**Finding the strain along [010] under uniaxial stress at which Al2SbAs (Pmn2_1) reaches a given density**

We want to find the strain along [010] under uniaxial stress that brings the density of Al2SbAs (Pmn2_1) to 4.057 g/cm³, with a tolerance of 0.006 g/cm³, using PBEsol calculations in VASP. Only the settings -4.5, -3, -1.5 and 0 % are open to calculation, so the search proceeds over this list alone.

We begin at 0 % and obtain 4.011 g/cm³. At this stage the value is too low. It is known that stretching a crystal usually lowers its density, and so the setting -3 % should bring the value closer to the target. The run gives 4.072 g/cm³.

The target therefore lies between the results at -3 % and 0 %, so the next run is at -1.5 %, which lies between them. It gives 4.040 g/cm³. The target of 4.057 g/cm³ falls between the results for -3 % and -1.5 %, two neighbouring settings, and neither of these results lies within the tolerance. The nearer is -3 %, at 4.072 g/cm³. If the result changed linearly between the two settings, the target would be reached at about -2.3 %.